# Adjusting the strain along [11-20] under uniaxial stress to obtain a target density for Co6WMo (P-6m2)

To locate the strain along [11-20] under uniaxial stress giving a density of 11.39 g/cm³ (within 0.01 g/cm³) for Co6WMo (P-6m2), a series of SevenNet-0 calculations was run in SevenNet. The grid of settings comprised -1.5, 0, +1.5 and +3 % only.

The initial setting was 0 %, giving 11.35 g/cm³. Because stretching a crystal usually lowers its density, and the result up to that point was too low, -1.5 % was chosen next. It gave 11.39 g/cm³. This agreed with the target of 11.39 g/cm³ within the tolerance, and no more runs were needed after two runs.